The maximum zone-centre phonon frequency without LO shift of WMoO6 (P4mm) depends on the biaxial strain in the (001) plane. Which biaxial strain in the (001) plane gives 1035.40 cm⁻¹, within 6.00 cm⁻¹? SevenNet-0 calculations in SevenNet are used to find out. Runs are available only at -2.4, -1.6, -0.8 and 0 %.

At 0 %, the first run gives 923.77 cm⁻¹. The first run sat at an extreme setting and came out too low. That leaves settings on one side only. -0.8 % is next. It gives 963.89 cm⁻¹.

A linear estimate from the last two runs puts the target at about -2.23 %. The next run is at -2.4 %, the nearest setting. Result: 1034.09 cm⁻¹. This meets the target of 1035.40 cm⁻¹. No further runs.